At which biaxial strain in the (0001) plane does the strain normal to the plane of AlB2PN2 (P3m1) come to 0.189 %, within 0.040 %? Calculations with LAK in VASP 6.6.1 answer this. Runs are available only at the following settings: -1.5, -0.75, +0.75 and +1.5 %.

The first run, at +1.5 %, gives -0.372 %. The value so far is too low. Since a crystal that is stretched in a plane usually gets thinner across it, the next setting to try is +0.75 %, and it gives -0.191 %. From a straight line through the two latest results, the target should be reached at roughly -0.82 %. At -0.75 %, the nearest setting available, the result is 0.189 %. The result lies within the tolerance, and the search is finished.